## Which of the crystals that contain sodium has the wanted elastic constant C12?

We looked for a crystal among 12 crystals that contain sodium whose elastic constant C12 is 28.2 GPa, with a tolerance of 2.0 GPa. Each candidate was calculated in turn with SevenNet-0 in SevenNet 0.13.0.

The table below lists the mean nearest-neighbour distance of each candidate, taken from earlier calculations.

| candidate | structure | mean nearest-neighbour distance (Å) |
|---|---|---|
| NaYBi | I4/mmm | 3.23 |
| Na6BiAs | P-6m2 | 3.04 |
| NaNbWO6 | R3 | 1.96 |
| Na5Pb2O6 | P-31m | 2.19 |
| NaBi | P4/mmm | 3.42 |
| NaLaTi2O6 | P4/mmm | 2.10 |
| CsNaF2 | R-3m | 2.64 |
| Na3BrCl2 | P-6m2 | 2.89 |
| NaPbO2 | P4/mmm | 2.28 |
| NaMg4Sc | F-43m | 3.16 |
| NaSbSe2 | R-3m | 2.95 |
| KNaSb2O6 | R3 | 2.11 |

For crystals that contain sodium, a larger mean nearest-neighbour distance usually goes along with a lower elastic constant C12, based on earlier results. This helped us choose the next candidate.

We started with NaLaTi2O6, which gives 94.5 GPa. Since this is too high, the next candidate should have a larger mean nearest-neighbour distance. We chose NaBi (3.42 Å) and got 13.9 GPa. Following a straight line through the last two points, the target should be at a mean nearest-neighbour distance of roughly 3.19 Å. NaMg4Sc (3.16 Å) is the closest remaining candidate, and it gives 26.8 GPa. That is close enough, so this is the one.